The question for WTeS (P-6m2) is at which biaxial strain in the (0001) plane its maximum zone-centre phonon frequency without LO shift reaches 400.3 cm⁻¹, within 1.0 cm⁻¹. We answer it with PET-MAD-S 1.6+D3(BJ) calculations in UPET. It is worth keeping in mind that the runs are limited to a fixed set of settings, namely -2.4, -1.2, 0, +1.2 and +2.4 %.

Our first run is at -2.4 %. It gives 423.4 cm⁻¹. Since the first run, made at the end of the range, gave a value that was too high, every setting that could lower it lies on the same side. We take 0 % next and find 408.5 cm⁻¹. Drawing a straight line through the last two results, we expect the target near +1.3 %. We run the closest available setting, +1.2 %, and obtain 403.6 cm⁻¹. The linear estimate from the last two runs is about +2.0 %. The nearest available setting is +2.4 %, and there the value is 400.2 cm⁻¹. This is within the tolerance of the target, so the search ends here.

The following table summarises the runs made, keeping the order in which they were done.

| strain (%) | max. phonon at Γ, no LO shift (cm⁻¹) |
|---|---|
| -2.4 | 423.4 |
| 0 | 408.5 |
| 1.2 | 403.6 |
| 2.4 | 400.2 |